The task is to find the share of Ti replaced by Sn for which the lattice parameter c of MgTi2O5 (Cmcm) equals 10.29 Å, allowing 0.01 Å. Runs are done with SevenNet-l3i5 in SevenNet. The available settings are 0, 25, 50, 75 and 100 %. No runs are possible between or beyond them.

Starting at 0 % gives 10.12 Å.

A value below the target at the end of the range leaves only one direction open. The run with 25 % comes next and gives 10.19 Å.

A straight line through the last two runs reaches the target at about 61 %. Nearest available setting is 50 %, which gives 10.25 Å.

Drawing a straight line through the last two points puts the target near 67 %. The closest setting on offer is 75 %. Result: 10.29 Å.

That meets the target of 10.29 Å within tolerance. No further runs needed.